We want to find, among 10 crystals of space group Pm-3m, a crystal with a longitudinal speed of sound of 6.662 km/s, allowing 0.100 km/s either way. The longitudinal speed of sound is calculated for one candidate after another with PET-OMat-S in UPET 0.3.1. Before we start, it helps to look at the mean nearest-neighbour distance of each candidate, which is known from earlier calculations.

| candidate | mean nearest-neighbour distance (Å) |
|---|---|
| Al8Co3Ni | 2.448 |
| Mg3PCl3 | 2.620 |
| Ba4SeS3 | 3.259 |
| Sc3TlC | 2.467 |
| Na3LiCl4 | 2.795 |
| Sr4TeSe3 | 3.211 |
| Zr3WN4 | 2.265 |
| Ca3GeAs | 2.982 |
| Ti3CdC | 2.297 |
| La3CoBr3 | 3.013 |

For crystals of space group Pm-3m, earlier results suggest that a larger mean nearest-neighbour distance usually goes with a lower longitudinal speed of sound. This helps us decide which candidate to try.

To begin, we take Ba4SeS3, which gives 4.041 km/s. Since the value falls short, we look for a smaller mean nearest-neighbour distance. Sc3TlC has 2.467 Å, and its result is 5.716 km/s. Too low. The next candidate should have a smaller mean nearest-neighbour distance, so we take Zr3WN4, at 2.265 Å, and get 6.657 km/s. This crystal matches the target closely enough, and the search is complete.